Among 12 crystals that contain tin, we look for one with a band gap of 1.857 eV, within 0.080 eV. We calculate candidates one by one with PBE in VASP 6.6.1. From earlier calculations, each candidate has the following volume per atom:

| candidate | structure | volume per atom (Å³) |
|---|---|---|
| Zr2HfSnS8 | C2/m | 24.09 |
| CuAu2Sn3 | C2/m | 22.31 |
| Sr2MnSnO6 | P-3m1 | 14.60 |
| SnSb | NiAs type | 29.99 |
| GaInSnO5 | P2/m | 13.38 |
| In2Cu3Sn2 | C2/m | 20.19 |
| Zn6SnTe6Se | Cm | 28.70 |
| Mg4ZrSi2SnN8 | P1 | 12.42 |
| Si4Ge4SnC3 | Cm | 17.03 |
| Sc2Ni2Sn | P4/mbm | 17.09 |
| Si2GeSnO8 | Pm | 9.54 |
| CaCu3Sn4O12 | Im-3 | 11.74 |

For crystals that contain tin, earlier results link a larger volume per atom to a smaller band gap in most cases. We let this steer the search.

1. We start with Sc2Ni2Sn, whose band gap comes out at 0.000 eV.
2. That is too low, so we turn to a crystal with a smaller volume per atom: Si2GeSnO8, with 9.54 Å³. It gives 1.984 eV.
3. Joining the last two results with a straight line, we expect the target near a volume per atom of 10.02 Å³. The nearest candidate left is CaCu3Sn4O12, with 11.74 Å³. It yields 0.683 eV.

The three runs do not produce a match. We expect the wanted crystal to have a volume per atom between 9.54 Å³ and 11.74 Å³, based on the results so far and the guiding rule, yet no untried candidate falls between these values. The closest result remains 1.984 eV, for Si2GeSnO8.